Using PBE in GPAW 26.7.0, we look for the strain along [001] under uniaxial stress that brings the volume per atom of Ti4Ta3VC8 (C2/m) to 10.480 Å³, within 0.010 Å³. We're limited here, because the only settings available for a run are -2.4, -1.2, 0, +1.2 and +2.4 %.

First we try +1.2 %. That gives 10.551 Å³. The value so far is too high, and since stretching a crystal usually gives it more volume, the next setting to try is 0 %, which gives 10.479 Å³. So we have hit the target of 10.480 Å³ within the tolerance, and it took two runs in total. Exactly 10.480 Å³ would come at about +0.02 %, interpolating between the runs.